**Screening crystals that contain silicon for a target band gap**

Which of 8 crystals that contain silicon reaches a band gap of 6.0 eV, within 0.2 eV? PBEsol0 calculations in VASP test one candidate at a time. The structures were relaxed beforehand with r2SCAN, a different method. Each candidate's mean atomic mass is known beforehand and listed below.

```
candidate,structure,mean atomic mass (u)
Si3PbO8,Immm,35
SiO2,I-42d,20
SiPbO4,I4_1md,50
SiO2,C222_1,20
SiO2,rutile,20
ZnSiO3,Pbcm,28
TiSiO4,P2,23
MgSiO3,P2_1/c,20
```

For crystals that contain silicon, earlier results suggest that the band gap is mostly smaller where the mean atomic mass is higher, so the choice follows the mean atomic mass.

1. First candidate: MgSiO3, with a band gap of 7.4 eV.
2. The result is too high. Next comes ZnSiO3, whose mean atomic mass is higher (28 u). It gives 6.1 eV.

This is the crystal that was wanted, and the search ends.